The task is to find the pressure at which Nb (bcc) has a volume per atom of 17.127 Å³. A deviation of 0.050 Å³ is allowed. Each run uses PBEsol in ABINIT. The calculations can be done only at 0, 3, 6 and 12 GPa.

A first run at 0 GPa gives 17.567 Å³. Our value is too high. It is known that pressure lowers the volume per atom. This points to 3 GPa as the next setting. With 3 GPa, the value is 17.293 Å³. A linear estimate from the last two runs points to about 4.8 GPa. We take the nearest setting, 6 GPa. The result is 17.037 Å³. The settings 3 GPa and 6 GPa are neighbours. The target of 17.127 Å³ lies between their results. Neither result is within the tolerance. The closer one is 6 GPa, with 17.037 Å³. A straight line between the two results reaches 17.127 Å³ at about 4.9 GPa.